Which of 10 crystals that contain platinum has a basal-plane phonon-limited resistivity at 300 K of 8.0 μΩ cm within 0.5 μΩ cm is determined by PBEsol calculations in the unnamed plane-wave code, one candidate at a time.

The table lists the Fermi velocity of the candidates, taken from earlier calculations.

| candidate | mean Fermi velocity (×10⁵ m/s) |
|---|---|
| Au3Pt (I4/mmm) | 8.746 |
| PtIr3 (P-6m2) | 4.225 |
| Pt3Re (I4/mmm) | 5.215 |
| Al2PtMo (P4/mmm) | 3.607 |
| AlCuPt2 (P4/mmm) | 6.102 |
| PtRh (P4/nmm) | 3.484 |
| Pt2Sn (I4/mmm) | 10.463 |
| AgPt (I4_1/amd) | 3.274 |
| CoPtO2 (R-3m) | 6.324 |
| AuPt2 (I4/mmm) | 3.627 |

Among crystals that contain platinum, a higher Fermi velocity has mostly gone with a lower basal-plane phonon-limited resistivity at 300 K in earlier results. The search uses this as a guide. The basal-plane phonon-limited resistivity at 300 K of Au3Pt, the first candidate, comes out as 2.7 μΩ cm. To raise the result, CoPtO2 is chosen for its lower Fermi velocity of 6.324 ×10⁵ m/s. It gives 2.6 μΩ cm. The result for CoPtO2 runs against the rule of thumb and away from the target, showing that more than the Fermi velocity counts. The search goes on. Since the value falls short of the target, PtIr3 follows, with a lower Fermi velocity (4.225 ×10⁵ m/s) and a result of 16.0 μΩ cm. The last two results, joined by a straight line, point to a Fermi velocity of about 5.478 ×10⁵ m/s. The nearest candidate left is Pt3Re (5.215 ×10⁵ m/s), which gives 8.2 μΩ cm. This lies within tolerance, so this crystal is the one sought.